Using MS-PBEl in VASP 6.6.1, we calculate the band gap of 8 crystals of three elements one at a time until one comes to 2.640 eV, within 0.070 eV. Note for reference: the atomic positions and cells were relaxed with HSE06 before these calculations were run.

We already have the mean atomic mass for all candidates. These values are listed here.

```json
[
  {"candidate": "MgZnTe2 (I-42d)", "mean atomic mass (u)": 86.22},
  {"candidate": "ZnGeP2 (I-42d)", "mean atomic mass (u)": 49.99},
  {"candidate": "InCuTe2 (I-42d)", "mean atomic mass (u)": 108.39},
  {"candidate": "CdCN2 (R-3m)", "mean atomic mass (u)": 38.11},
  {"candidate": "CuBSe2 (I-42d)", "mean atomic mass (u)": 58.07},
  {"candidate": "HgCN2 (R-3m)", "mean atomic mass (u)": 60.15},
  {"candidate": "BaNiO2 (Cmcm)", "mean atomic mass (u)": 57.01},
  {"candidate": "GaAgTe2 (I-42d)", "mean atomic mass (u)": 108.20}
]
```

For crystals of three elements, previous results suggest that the band gap is mostly smaller where the mean atomic mass is higher. The choice is guided by this. We calculate InCuTe2 first and obtain 0.211 eV. The result lies below the target. We therefore move to ZnGeP2, with a lower mean atomic mass of 49.99 u, and obtain 1.557 eV. To bring the value up, we pick CdCN2, whose mean atomic mass of 38.11 u is lower. This yields 2.677 eV. So this crystal is the answer, matching 2.640 eV closely enough.